Among 15 films with (11-20) faces, a crystal with an electron affinity of 1.480 eV ± 0.100 eV is sought. Candidates are calculated one by one with optB86b-vdW in VASP. Structures: relaxed with r2SCAN prior to the calculations reported here.

The candidates and their band gap, taken from earlier calculations:

```
candidate	crystal structure	film	band gap (eV)
Pb3Se2S(11-20)	P-3m1	8.5 Å	1.12
ScGaN2(11-20)	P3m1	10.1 Å	1.81
KClO3(11-20)	R3m	17.1 Å	5.02
ZnHgS2(11-20)	R3m	7.9 Å	1.36
CaGaGeH(11-20)	P3m1	6.2 Å	0.33
GaAlN2(11-20)	R3m	9.4 Å	2.02
GeSn2Te2Se(11-20)	P3m1	4.3 Å	0.88
InBP2(11-20)	R3m	5.4 Å	0.16
InB3Sb2P2(11-20)	R3m	9.3 Å	0.38
ZnHgTeSe(11-20)	R3m	8.6 Å	1.05
AlGa2As3(11-20)	P3m1	10.0 Å	0.80
Sn3TeSeS(11-20)	P3m1	8.5 Å	0.82
Cd2SeS(11-20)	P3m1	8.4 Å	1.64
Ge3Sn(11-20)	R3m	8.3 Å, H-capped	0.71
CsLuS2(11-20)	R-3m	7.9 Å	2.28
```

In earlier results for films with (11-20) faces, band gap and electron affinity mostly move in opposite directions, with a larger band gap corresponding to a smaller electron affinity. Candidates are chosen accordingly. The first candidate is GaAlN2(11-20). Its electron affinity comes out as 3.791 eV. The result is too high. KClO3(11-20), with a larger band gap of 5.02 eV, follows and gives 1.542 eV. This crystal satisfies the tolerance for the target value 1.480 eV, which ends the search after two runs.